## Adjustment of the minimum direct gap of CaHBr (P4/nmm) by variation of biaxial strain in the (001) plane

The aim is to find the biaxial strain in the (001) plane at which the minimum direct gap of CaHBr (P4/nmm) reaches 3.901 eV, within 0.020 eV. This is determined by calculations with PBE+D3(BJ) in VASP 6.6.1. Only the settings -1, 0, +1 and +2 % can be used for the runs.

At -1 %, the first calculation yielded 3.935 eV. The first run was made at the extreme end of the available settings, and its result was too high. Only settings on one side therefore remain, and +1 % was taken next. It gave 3.777 eV. As the results at -1 % and +1 % fall on either side of the target, 0 % was calculated next and gave 3.854 eV. Between -1 % and 0 %, two adjacent settings, the target of 3.901 eV is crossed, but neither result is close enough to it. The nearest value is 3.935 eV, for -1 %. By linear interpolation, the target would be reached at about -0.6 %.